**Finding a crystal with the right Debye temperature among crystals that contain silver**

Our question: among 9 crystals that contain silver, which one has a Debye temperature of 107 K, to within 7 K? Each candidate is calculated separately with PET-OMAD-S in UPET. Here is the volume per atom for each candidate, as found in earlier calculations.

```
candidate,volume per atom (Å³)
SrAl2Ag2 (I4/mmm),21.604
Al3InAg4 (P-6m2),17.045
Cs2YAgI6 (P4/mmm),43.107
CuAg3I4 (P-43m),31.761
AlCuAg (half-Heusler),16.534
AlAg (P-3m1),16.265
LiIn2AgTe4 (I-4),32.685
Na2Co4CuAgO8 (P-1),9.573
Sc2GaAg (P4/mmm),18.843
```

A useful pattern from earlier results: among crystals that contain silver, a larger volume per atom mostly comes with a lower Debye temperature. We will use this as a guide.

Our first calculation is for CuAg3I4, with a result of 118 K. To bring the value down toward the target, we try LiIn2AgTe4, with a larger volume per atom of 32.685 Å³. The result is 168 K. This is a reminder that a rule of thumb can fail: LiIn2AgTe4 took us further from the target. The volume per atom is not the only factor, so we keep searching. To bring the value down toward the target, we try Cs2YAgI6, with a larger volume per atom of 43.107 Å³. The result is 112 K. This crystal matches the target closely enough, and the search is complete.